**Finding the biaxial strain in the (0001) plane that gives ZnHgSe2 (P3m1) a chosen volume per atom**

The biaxial strain in the (0001) plane is adjusted until the volume per atom of ZnHgSe2 (P3m1) lies within 0.1 Å³ of 26.3 Å³. Each run uses r2SCAN as implemented in VASP. The available runs cover the settings -1, 0, +1 and +2 %. No other setting can be run.

At 0 %, the result is 26.1 Å³.

The last result was too low. The correction follows from the fact that stretching a crystal usually gives it more volume. The next run was made at +2 %. This gave 26.7 Å³.

A straight line through the last two runs reaches the target at about +0.7 %. The nearest available setting is +1 %, which gives 26.4 Å³.

The target was 26.3 Å³, and this result lies within the tolerance. The search therefore ends.